Volume per atom of LiGaAsCl (I2_12_12_1) as a function of pressure

For LiGaAsCl (I2_12_12_1), the volume per atom is to be brought to 20.9 Å³, within 0.2 Å³, by choice of pressure. Each run is a calculation with PET-MAD-S 1.6 in UPET 0.3.1. The set of settings for which results can be obtained is limited to 0, 1.5, 3 and 6 GPa.

A first calculation at 0 GPa returns 22.7 Å³. The last result is too high, and pressure lowers the volume per atom. Accordingly, 3 GPa is tried next. It yields 20.9 Å³. The tolerance is met, so no further run is needed.